Among 9 crystals that contain indium, the aim was to find one whose band gap is 1.89 eV, give or take 0.05 eV. Each candidate was calculated in turn with G0W0@PBE, using ABINIT. These calculations start from structures relaxed earlier with LDA.

For guidance, the table below gives the known mean atomic mass of each candidate.

| candidate | structure | mean atomic mass (u) |
|---|---|---|
| GaInN2 | P3m1 | 53.1 |
| Al2InP3 | P3m1 | 43.6 |
| InAlN2 | P3m1 | 42.5 |
| Sc2InN3 | P-3m1 | 41.1 |
| In3AsP2 | P3m1 | 80.2 |
| YInN2 | P3m1 | 57.9 |
| Ga2InN3 | P3m1 | 49.4 |
| ScInN2 | P4/mmm | 46.9 |
| ScInN2 | P3m1 | 46.9 |

Among crystals that contain indium, a higher mean atomic mass usually goes with a smaller band gap, at least in earlier results. That steered which candidates I picked. GaInN2 was calculated first and gave a band gap of 0.90 eV. Too low, so I moved to a crystal with a lower mean atomic mass, namely InAlN2 (42.5 u), which gave 1.86 eV. With 1.86 eV, InAlN2 is within range of 1.89 eV, which ended the search after two runs.